CrFeCN (P3m1): the biaxial strain in the (0001) plane that gives a chosen mean nearest-neighbour distance

Calculations with PBE in VASP are used to find the biaxial strain in the (0001) plane that brings the mean nearest-neighbour distance of CrFeCN (P3m1) to 1.880 Å, within 0.003 Å. Calculations can be done at -2.4, -1.6, -0.8 and 0 % and at no other setting.

The search begins at 0 %, with a result of 1.909 Å. It is known that stretching a crystal usually moves its atoms apart. With the current value too high, the search continues at −0.8 %, which yields 1.896 Å. A straight line through the last two runs reaches the target at about −1.78 %. The nearest setting available is −1.6 %, which gives 1.886 Å. A straight line through the two latest results crosses the target near −2.08 %. The closest available setting is −2.4 %, and it yields 1.872 Å. The results for the adjacent settings −2.4 % and −1.6 % enclose 1.880 Å, yet each lies outside the tolerance. The closest result belongs to −1.6 % and amounts to 1.886 Å. Joining the two results by a straight line gives an estimate of about −1.94 % for the target.

All runs described in this section are collected in the following table in the order they were carried out.

| strain (%) | mean nearest-neighbour distance (Å) |
|---|---|
| 0 | 1.909 |
| −0.8 | 1.896 |
| −1.6 | 1.886 |
| −2.4 | 1.872 |